## Density of Pb2SeS (Cm) as a function of share of S replaced by Te

The aim is to find the share of S replaced by Te at which Pb2SeS (Cm) has a density of 7.799 g/cm³, within 0.010 g/cm³. The density is calculated with revTPSS in VASP. Calculations are available only at 0, 33.3, 66.7 and 100 %.

We start at 33.3 %, which gives 7.914 g/cm³.

This exceeds the target. A second run at 0 % is needed to find the direction, and it gives 7.806 g/cm³.

This run is within the tolerance, and the search concludes after two runs.